Candidates are calculated one after another until one has a band gap of 3.726 eV, within 0.100 eV. The pool holds 14 crystals that contain lithium. The method is vdW-DF-C09 in SIESTA. The volume per atom of every candidate is known from earlier calculations. It is listed below.

| candidate | structure | volume per atom (Å³) |
|---|---|---|
| LiTaO3 | R3c | 10.6 |
| Li2TaSbO6 | R3 | 10.6 |
| LiAlAs2O7 | C2 | 11.0 |
| LiH2N | Pccn | 7.3 |
| LiLa | CsCl type | 27.7 |
| Li2SiTe3 | Imm2 | 29.5 |
| KLiTe | P4/nmm | 29.2 |
| LiNbO3 | R-3c | 10.7 |
| LiMg2Zn | Heusler | 17.7 |
| NaLiNb2O6 | R3 | 11.4 |
| LiMo3Se6 | P-3m1 | 18.9 |
| LiAg | CsCl type | 15.0 |
| Li3In2 | R-3m | 18.8 |
| LiBiS2 | P4/mmm | 21.7 |

Earlier results for crystals that contain lithium show a trend. Those with a larger volume per atom mostly have a smaller band gap. This guides the choice of candidate.

First, LiLa is calculated. It gives 0.000 eV. The result falls short. Next comes LiTaO3, with a smaller volume per atom of 10.6 Å³. The calculation gives 3.696 eV. With this result the search is complete after two runs. This crystal is the answer.